I tried to determine the strain along [1-100] under uniaxial stress at which W3MoSe6S2 (P3m1) reaches a minimum direct gap of 1.13 eV, allowing a deviation of 0.01 eV. All runs were done with LDA in GPAW 26.7.0. The crystal structures used here had already been relaxed with PBE+D3(BJ). The settings available to me were -3, -2, -1 and 0 %, and no others.

For a starting point I chose 0 %. This gave 1.03 eV. I began with the extreme setting, but the value it gave was too low. All remaining settings lay on one side of it. With −1 % I obtained 1.08 eV. The straight line through the two most recent points meets the target at about −2.0 %, so I chose −2 % as the nearest possible setting. This gave 1.13 eV. That is close enough to the target of 1.13 eV, and the search ended after three runs.